Which of 10 crystals of space group P-62m has a transverse speed of sound of 1.881 km/s, to within 0.060 km/s? We calculate the transverse speed of sound one candidate at a time with SevenNet-0 in SevenNet.

Each candidate's mean atomic mass is available in advance, as listed below.

| candidate | mean atomic mass (u) |
|---|---|
| Zr3Co3Si2Ge | 64 |
| Hf3Co3Si2Ge | 93 |
| Ti3Co3Si2Ge | 50 |
| YCdPd | 103 |
| CoWGe | 105 |
| TiMoSi | 57 |
| Ni6Si2Ge | 53 |
| TiNiSi | 45 |
| Mg2SnF6 | 31 |
| Zr3Cu4Pb2 | 105 |

Earlier results for crystals of space group P-62m show that those with a higher mean atomic mass mostly have a lower transverse speed of sound. This guides the choice of candidates.

The first candidate is TiMoSi, and its transverse speed of sound comes out as 2.755 km/s. We need a lower value, so we choose Hf3Co3Si2Ge with its higher mean atomic mass of 93 u. It gives 2.256 km/s. This is too high, so we go to a crystal with a higher mean atomic mass: CoWGe, whose mean atomic mass is 105 u. It gives 1.893 km/s. That meets the target: CoWGe, with 1.893 km/s, found after three runs.